The aim is a density of 4.792 g/cm³ (tolerance 0.020 g/cm³) for ZnNiPCl (I-4m2), to be reached by adjusting the pressure. All runs are carried out with VASP 6.6.1 at the PBE level. Runs are limited to the following settings: 0, 1.5, 3 and 6 GPa.

The initial run is carried out at 0 GPa and gives 4.635 g/cm³. Because pressure raises the density, a value that is too low indicates on which side the search should continue. Accordingly, 1.5 GPa is tried next, and 4.720 g/cm³ is obtained. The last two runs, joined by a straight line, put the target at roughly 2.8 GPa. The run is made at 3 GPa, the nearest available setting, and gives 4.800 g/cm³. The target of 4.792 g/cm³ is thus reached within the tolerance, and the search ends here.

A complete record of the runs, arranged in the order of execution, is given in the table below.

| pressure (GPa) | density (g/cm³) |
|---|---|
| 0 | 4.635 |
| 1.5 | 4.720 |
| 3 | 4.800 |